Calculations with PBEsol (unnamed code) are used to find the share of Al replaced by Ge that brings the volume per atom of AlNi (CsCl type) to 11.782 Å³, within 0.020 Å³. Calculations are available only at the following settings: 0, 25, 50, 75 and 100 %.

At 0 %, the initial calculation yields 11.724 Å³. An extreme setting was tried first. Its result was too low, which leaves only the settings on one side of it. Of these, 50 % is run next and gives 11.888 Å³. The linear estimate is 18 %. The nearest setting, 25 %, is calculated next and gives 11.777 Å³. This meets the target of 11.782 Å³ within tolerance, and the search stops.